The task is to find the biaxial strain in its plane at which ZrVSe4 (single layer) has a work function of 5.63 eV, to within 0.01 eV. Calculations with PBE, run in GPAW 26.7.0, are used for this. For this question, the available settings are 0, +1.2, +2.4 and +3.6 % only.

A first calculation at 0 % gives 5.44 eV. An extreme setting was used first, and the value it produced is below the target. Because no setting lies further out, the search proceeds inward to +2.4 %, which gives 5.57 eV. A linear estimate gives about +3.5 %. The next run uses the nearest available setting, +3.6 %, and yields 5.63 eV. The result lies within the tolerance of the target value, and the search stops after three runs.